Our goal is a density of 6.827 g/cm³, within 0.400 g/cm³, and the candidates are 11 crystals of space group Cmcm. Each is calculated separately with HSE06 using the unnamed code. Below, the candidates are listed together with their mean atomic mass, which is already known.

```
candidate  mean atomic mass (u)
NbB                          52
SrCuO2                       46
Ta3Ru                       161
AlCu2                        51
Zr3AlN                       63
TiSi2                        35
ZrGa2                        77
ZrPb2                       169
CaNiO2                       33
Ti2Nb                        63
HfPb2                       198
```

In earlier results for crystals of space group Cmcm, a higher mean atomic mass has mostly been accompanied by a higher density. We use this trend to decide which of the candidates to examine.

Our first calculation is for NbB, and it returns a density of 7.645 g/cm³. Being above the target, the result points toward a lower mean atomic mass, so we calculate TiSi2 (35 u) and find 4.112 g/cm³. From the last two points, a straight line reaches the target at a mean atomic mass of about 48 u. We therefore calculate SrCuO2, whose mean atomic mass of 46 u is closest, and obtain 5.457 g/cm³. Because the last value is too low, the next candidate should have a higher mean atomic mass. AlCu2, at 51 u, is chosen and yields 6.719 g/cm³. With that, the search is over, since this crystal matches the target within the tolerance after four runs.